For Mg3BN3 (P4/mmm), we need the biaxial strain in the (100) plane at which its volume per atom comes to 10.827 Å³ within 0.020 Å³. We find it with SOGGA11 runs in VASP. The available settings are -0.75, 0, +0.75 and +1.5 %, and runs are limited to these.

Starting at 0 %, the calculation yields 10.674 Å³.

So far the result is too low. Given that stretching a crystal usually gives it more volume, +0.75 % is the natural next step, and it gives 10.814 Å³. Since this falls within the tolerance, no further run is needed.